Which of 16 lanthanum-doped crystals has a change in volume per atom of 1.5 %, within 0.2 %? We calculate the change in volume per atom one candidate at a time with SevenNet-0 in SevenNet 0.13.0.

Earlier calculations supply the distance to the site's neighbours for all candidates. We list them in the table below.

```
candidate  crystal structure                      defect  mean distance to neighbours (Å)
MgZn2O3                 Pmm2  La-doped, cell of 48 atoms                             2.28
ZnCdO2                  P3m1  La-doped, cell of 36 atoms                             2.28
Ba5Si3                P4/ncc  La-doped, cell of 32 atoms                             3.67
MgZn2Te3                P3m1  La-doped, cell of 24 atoms                             3.07
Sc2Si2O7                C2/m  La-doped, cell of 33 atoms                             2.47
ThTiB4                  Cmmm  La-doped, cell of 24 atoms                             2.91
YTaO4                   P2_1  La-doped, cell of 24 atoms                             2.43
SrCd2As2               P-3m1  La-doped, cell of 30 atoms                             3.12
YTaBe2Si2              P-3m1  La-doped, cell of 24 atoms                             3.02
ZrHf2TiO8              P-42m  La-doped, cell of 48 atoms                             2.44
SrCaF4                  R-3m  La-doped, cell of 24 atoms                             2.46
SrPt3P                P4/nmm  La-doped, cell of 30 atoms                             3.28
Sr3Ti2O7              I4/mmm  La-doped, cell of 48 atoms                             2.74
SrPd2Ge2              I4/mmm  La-doped, cell of 25 atoms                             3.43
Ba2YCu3O8             P4/mmm  La-doped, cell of 28 atoms                             2.63
TaIrO4                Pmn2_1  La-doped, cell of 24 atoms                             2.35
```

We let earlier results guide the choice: for lanthanum-doped crystals, the change in volume per atom is mostly smaller where the distance to the site's neighbours is larger. A first calculation for La-doped Sr3Ti2O7 yields −0.1 %. That is too low, so we take a crystal with a smaller distance to the site's neighbours: La-doped YTaO4, with 2.43 Å. It gives 1.6 %. That matches the target 1.5 % within the tolerance, and the search stops at this crystal after two runs.